We used VASP 6.6.1 with PBEsol to work out which biaxial strain in the (110) plane gave HfTiNbN3 (I4mm) a density of 9.8 g/cm³, allowing 0.1 g/cm³ either way. Only the settings -1.5, 0, +1.5 and +3 % are admissible for the calculations.

At 0 %, the starting point, the calculation gave 9.5 g/cm³. At this point the value was too low. We knew that stretching a crystal usually lowers its density, so we moved to −1.5 %, which gave 9.8 g/cm³. This was close enough to 9.8 g/cm³, so no further runs were needed.